# Matching a target bulk modulus within crystals that contain indium

Candidates from 11 crystals that contain indium are calculated one by one with PET-MAD-S 1.6 in UPET 0.3.1 until one has a bulk modulus of 168 GPa within 6 GPa. From earlier calculations, the candidates have the following mean nearest-neighbour distances.

```
candidate            mean nearest-neighbour distance (Å)
AlGa2InBiSbAs2 (Pm)                                2.539
Al2GaInSb4 (Cm)                                    2.681
Sc3InN4 (Pmmm)                                     2.249
InB3Sb4 (Pm)                                       2.343
In2O3 (R-3c)                                       2.129
AlIn4As2P3 (R3m)                                   2.518
Li4InGe (P-6m2)                                    2.641
YAl2InN4 (I-4)                                     1.985
Al5Ga2InAs6N2 (Pm)                                 2.208
InAlN2 (R-3m)                                      2.137
In2CuAg (Pmm2)                                     2.817
```

Earlier results for crystals that contain indium show that those with a larger mean nearest-neighbour distance mostly have a lower bulk modulus, which guides the choice.

AlGa2InBiSbAs2 comes first and gives 52 GPa. The value falls short of the target, so In2O3, with a smaller mean nearest-neighbour distance of 2.129 Å, comes next and gives 172 GPa. The search therefore ends here, with this crystal as the one sought.